To find which of 12 crystals of space group Pmm2 reaches an effective electron mass of 0.63 mₑ to within 0.02 mₑ, candidates were calculated in turn using PBEsol as implemented in GPAW 26.7.0. The candidates and their band gap, as known from earlier calculations, are set out below.

| candidate | band gap (eV) |
|---|---|
| Cd4TeS3 | 0.392 |
| Sr2HfTiO6 | 2.446 |
| Al5InAs4P2 | 1.138 |
| Al2GaInSb4 | 0.484 |
| Al6Sb3As2P | 0.396 |
| BaSrHfTiO6 | 2.504 |
| ZrHfPb2O6 | 2.112 |
| ZrHfGe2O6 | 1.383 |
| NbPb2SbO6 | 0.601 |
| Mg3ZnSeS3 | 2.523 |
| ZrTiGe2O6 | 1.459 |
| ZrHfSn2O6 | 1.266 |

The choice was guided by earlier results for crystals of space group Pmm2, in which a larger band gap usually accompanied a larger effective electron mass.

The initial candidate, NbPb2SbO6, has a calculated effective electron mass of 0.50 mₑ.

This is too low, so a crystal with a larger band gap is taken next: Al5InAs4P2, with a band gap of 1.138 eV. It gives 0.30 mₑ.

The outcome for Al5InAs4P2 runs counter to the expected trend, so the band gap cannot be the sole guide. As the value is below the target, ZrHfPb2O6 is chosen next for its larger band gap of 2.112 eV, and it gives 0.32 mₑ.

The result lies below the target, and the search moves to a larger band gap. For BaSrHfTiO6 (2.504 eV) the calculation yields 0.63 mₑ.

This crystal is therefore the one that was sought, and the search ended there.